Search over pressure for a set band gap of Cd2Ag4GeSnS8 (Pm)

At what pressure does the band gap of Cd2Ag4GeSnS8 (Pm) reach 1.75 eV, within 0.01 eV? To be settled by HSE06 calculations in VASP. All crystal structures had first been relaxed with r2SCAN. The available settings are 0, 1.5, 3 and 4.5 GPa. No runs are possible between or beyond them.

Began at 1.5 GPa and got 1.65 eV. Too low so far, and one run does not show which way to move. Second run at 3 GPa: 1.70 eV.

From a linear estimate the target lies at about 4.5 GPa. The run at 4.5 GPa, as near as is available, gives 1.74 eV. Inside the tolerance, so search finished. Total: three runs.